This search seeks the biaxial strain in the (11-20) plane for which CdPbTe2 (R-3m) has a volume per atom of 29.99 Å³, with a tolerance of 0.02 Å³. Each run is a PBEsol calculation performed in GPAW. Within this study, a crystal can be evaluated at -0.5, 0, +0.5 and +1 % only.

At 0 %, the initial calculation yields 29.85 Å³. So far the value is too low. It is known that stretching a crystal usually gives it more volume. The search therefore moves to +1 %, and the result is 30.15 Å³.

A straight line through the last two results reaches the target at about +0.47 %. The nearest available setting, +0.5 %, gives 30.00 Å³. The result at +0.5 %, 30.00 Å³, is sufficiently close to 29.99 Å³. In total, three runs were needed.